Adjusting biaxial strain in the (001) plane to reach a target density in CdSe (zinc blende)

At which biaxial strain in the (001) plane does CdSe (zinc blende) have a density of 5.69 g/cm³, to within 0.01 g/cm³? Calculations with Stillinger-Weber in LAMMPS are used to answer this. The available settings are -1.6, -0.8, 0, +0.8 and +1.6 %, and runs at settings in between are not possible.

The search begins at -1.6 %, which gives 5.85 g/cm³. So far the result is too high. It is known that stretching a crystal usually lowers its density. Following this, the search moves to -0.8 % and obtains 5.79 g/cm³. Following a linear estimate from the last two results, the target lies near +0.53 %, so the next run is at +0.8 %. It gives 5.69 g/cm³. Here the result falls within the tolerance around the target 5.69 g/cm³, and the search ends.